**Tuning the volume per atom of AlGa2InSb4 (Cm) by pressure**

This entry tracks a search for the pressure that brings the volume per atom of AlGa2InSb4 (Cm) to 29.07 Å³, within 0.20 Å³, using PET-OMat-S calculations in UPET 0.3.1. Calculations are available only at the following settings: 0, 1.5, 3, 4.5 and 6 GPa.

The first run, at 1.5 GPa, gives 30.63 Å³. The value so far is too high. Since pressure lowers the volume per atom, the next setting to try is 4.5 GPa, which gives 29.04 Å³. This is within the tolerance of the target, so the search stops here after two runs. By interpolation between the runs, the value would equal 29.07 Å³ at roughly 4.44 GPa.